# In search of the right biaxial strain in the (0001) plane: the volume per atom of MoN (NiAs type)

At which biaxial strain in the (0001) plane does the volume per atom of MoN (NiAs type) reach 9.93 Å³, within 0.01 Å³? Calculations with PBEsol in VASP 6.6.1 are used to answer this question. Within this study, a crystal can be computed at -0.5, 0, +0.5 and +1 % only.

An initial run is made at 0 %, and it gives 9.80 Å³. It is well established that stretching a crystal usually gives it more volume. As the current result was too low, the setting +0.5 % was the sensible next choice, and it returned 9.86 Å³. Drawing a straight line through the last two points places the target near +1.08 %. The run is made at +1 %, the nearest possible setting, and returns 9.93 Å³. The result falls within the tolerance, which concludes the search.